The question addressed here is the pressure needed for the volume per atom of H3C4S2NO (P-1) to reach 11.1 Å³ within 0.1 Å³. It is answered by r2SCAN+rVV10 calculations run in the unnamed code. Calculations are available only at 0, 1.5, 3 and 6 GPa.

A first calculation at 0 GPa yields 12.0 Å³. So far the value is too high. It is known that pressure lowers the volume per atom. The next run accordingly used 1.5 GPa and obtained 11.1 Å³. This meets the target 11.1 Å³ within the tolerance, and no further run is needed.